## Finding the strain along [110] under uniaxial stress that gives InAs (zinc blende) a chosen volume per atom

The target is a volume per atom of 27.970 Å³ for InAs (zinc blende), within 0.009 Å³, and the variable to adjust is the strain along [110] under uniaxial stress. Each run was a calculation with GFN1-xTB in tblite. Because the available runs cover just -2.25, -1.5, -0.75 and 0 %, the question can only be answered to the resolution of these settings.

At 0 %, the first calculation gives 28.157 Å³. It is known that stretching a crystal usually gives it more volume. As the result up to this point was too high, this pointed towards -0.75 %, which gave 28.101 Å³. A straight line through the last two runs reaches the target at about -2.50 %. The nearest available setting is -2.25 %, which gives 27.970 Å³. This lies close enough to the target of 27.970 Å³, and the search was therefore stopped after three runs.

The runs are set out below in the order they were done.

| strain (%) | volume per atom (Å³) |
|---|---|
| 0 | 28.157 |
| -0.75 | 28.101 |
| -2.25 | 27.970 |